**On the choice of pressure for a given lattice parameter c of NbPbNO2 (P4/mmm)**

The question addressed is which pressure brings the lattice parameter c of NbPbNO2 (P4/mmm) to 4.05 Å, within 0.01 Å. Answers are obtained from PBEsol calculations carried out in VASP. Calculations are available only at the following settings: 0, 3, 6 and 12 GPa.

A first calculation is made at 0 GPa and returns 4.13 Å. So far the value is too high. It is known that pressure usually shortens the lattice parameters. The search therefore moves to 6 GPa, and the result is 4.09 Å.

The last two results, joined by a straight line, point to about 12.0 GPa. Calculation at the nearest available setting, 12 GPa, returns 4.05 Å. The target of 4.05 Å is thereby met within the tolerance, and the search stops here.